## Searching crystals that contain aluminium for a given elastic constant C33

Using the unnamed code with r2SCAN, the elastic constant C33 is calculated for one of 8 crystals that contain aluminium after another, until one comes within 10 GPa of 463 GPa. Here are the candidates together with their volume per atom, as found in earlier calculations.

```
candidate           volume per atom (Å³)
GaAlAs2 (P3m1)                      22.8
AlCuPt2 (I-4m2)                     14.0
NbAlC2 (P-6m2)                      10.7
YAlO3 (R32)                         11.4
ScAl2InN4 (P4/mmm)                  10.4
LuScAlBiO6 (R3)                     12.1
TiAlN2 (P4/mmm)                      9.0
TaAl2Ru3 (P4/mmm)                   14.2
```

For crystals that contain aluminium, earlier results point to a simple pattern: the volume per atom and the elastic constant C33 tend to move in opposite directions. A larger volume per atom mostly means a lower elastic constant C33, and the choice follows from that.

1. Starting with AlCuPt2, the calculation gives 280 GPa.
2. To bring the value up, a crystal with a smaller volume per atom is needed. TiAlN2, with a volume per atom of 9.0 Å³, gives 457 GPa.

This is the crystal that was being looked for, so the search ends here.